### Matching a target minimum direct gap within crystals that contain oxygen

Which of 15 crystals that contain oxygen comes to a minimum direct gap of 1.1 eV, give or take 0.1 eV? To find out, PBE calculations in GPAW are run for one candidate at a time. Before these calculations, each structure was relaxed with PBEsol.

The mean atomic mass of every candidate is already known and is listed below.

```
candidate,structure,mean atomic mass (u)
Zr2GaTlO6,Amm2,55
ScAl2BiO6,R3,40
LiScNbAlO6,Pm,27
GeO2,Pa-3,35
LiScO2,P4_12_12,21
HfTiSi2O8,I-4m2,34
TiSi3O8,R3m,22
K2TaNbO6,Amm2,45
LiSbSO,R3m,44
Sr2HfPbO6,P4/mmm,66
Sc2AlGaO6,R3,28
SiGeSn2O8,Immm,39
CdSnO3,R-3,56
MoTe2O9,P-3m1,41
Ta3VO10,Pm,54
```

Earlier results for crystals that contain oxygen point to a tendency for the minimum direct gap to be smaller when the mean atomic mass is higher, and the search makes use of this. Starting with SiGeSn2O8, the calculation gives 1.5 eV. Since the result lies above the target, the next candidate should have a higher mean atomic mass. The crystal LiSbSO, with 44 u, gives 2.0 eV. The rule of thumb fails for LiSbSO, whose result lies further from the target than before. Evidently the mean atomic mass is not the only factor, and the search proceeds. As the result is too high, the search moves to a higher mean atomic mass and takes Ta3VO10 (54 u), which comes out at 1.1 eV. With this the result falls inside the tolerance, which identifies the crystal that was looked for.